The question was which of 11 crystals with the zinc-blende structure had a bulk modulus of 362 GPa, within 6 GPa. We calculated the bulk modulus one candidate at a time, with PET-MAD-S 1.6 in UPET 0.3.1. The table shows the volume per atom of the candidates, as found in earlier calculations.

| candidate | volume per atom (Å³) |
|---|---|
| GeSn | 29.077 |
| MgO | 11.904 |
| ZnSe | 22.728 |
| GaBi | 32.113 |
| AlN | 10.435 |
| TiC | 13.114 |
| CuCl | 19.125 |
| BN | 5.856 |
| InN | 15.594 |
| InSb | 34.976 |
| GaP | 20.221 |

Earlier results for crystals with the zinc-blende structure showed a pattern. Those with a larger volume per atom mostly had a lower bulk modulus. This guided the choice.

We started with GeSn. It gave 49 GPa. Below the target. A crystal with a smaller volume per atom was needed. We took BN (5.856 Å³), which gave 363 GPa. This crystal met the target of 362 GPa. The search ended.